At what share of P replaced by As does the effective electron mass of P3N5 (Imm2) reach 0.811 mₑ, to within 0.003 mₑ? We answer this with calculations using PBEsol in VASP. Only the settings 0, 33.3, 66.7 and 100 % are open to calculation, so the search proceeds over this list alone.

The first run, at 0 %, gives 0.816 mₑ. With the first setting taken from one end of the range, the value it gives is too high, and so the search can only continue in one direction. Moving on to 33.3 %, we obtain 0.809 mₑ. Since this is close enough to the target of 0.811 mₑ, no further runs are needed. Interpolation between the calculated points puts the setting for exactly 0.811 mₑ at roughly 23.8 %.